At which strain along [001] under uniaxial stress does the mean nearest-neighbour distance of GaAlAs2 (P-4m2) reach 2.461 Å, within 0.001 Å? Calculations with PBE+D3(BJ) in CP2K are used to find out. For this, the options are -1, 0, +1 and +2 %, with nothing outside that list.

Run one is at +2 % and comes out at 2.464 Å.

+1 % comes next, because the value is too high and stretching a crystal usually moves its atoms apart. This run gives 2.461 Å. That falls within tolerance, which finishes the search in two runs.